### Target maximum zone-centre phonon frequency without LO shift among crystals that contain scandium

The 11 crystals that contain scandium are searched for a maximum zone-centre phonon frequency without LO shift of 762.2 cm⁻¹, within 20.0 cm⁻¹, by calculating one candidate at a time with MACE-MPA-0 in MACE 0.3.16.

Earlier calculations provide the volume per atom of every candidate, listed below.

| candidate | volume per atom (Å³) |
|---|---|
| Mg2ScBiO6 (P4/mmm) | 13.755 |
| ScAl2GaS6 (R3) | 18.724 |
| GdSc3O6 (Cm) | 14.326 |
| Sc2ZrPbO6 (I-42m) | 12.866 |
| LuScIn2O6 (P-3m1) | 13.669 |
| LaSc3B (Pm-3m) | 22.619 |
| YSc3Al3N7 (I4mm) | 10.991 |
| RbCaScN2 (P-4m2) | 23.925 |
| Sc2AlCo (P4/mmm) | 17.181 |
| LaLuSc2O6 (I-42m) | 12.802 |
| ScBiSeO2 (I4mm) | 17.213 |

For crystals that contain scandium, earlier results link a larger volume per atom mostly to a lower maximum zone-centre phonon frequency without LO shift. The search uses this to choose candidates.

1. The first candidate is Sc2AlCo, with a maximum zone-centre phonon frequency without LO shift of 258.9 cm⁻¹.
2. Since the value is too low, the search moves to a smaller volume per atom: YSc3Al3N7 (10.991 Å³), giving 785.7 cm⁻¹.
3. By a straight line through the last two results, the target lies at a volume per atom of about 11.267 Å³. LaLuSc2O6 (12.802 Å³) is nearest and yields 760.1 cm⁻¹.

This crystal meets the target 762.2 cm⁻¹ within the tolerance and ends the search after three runs.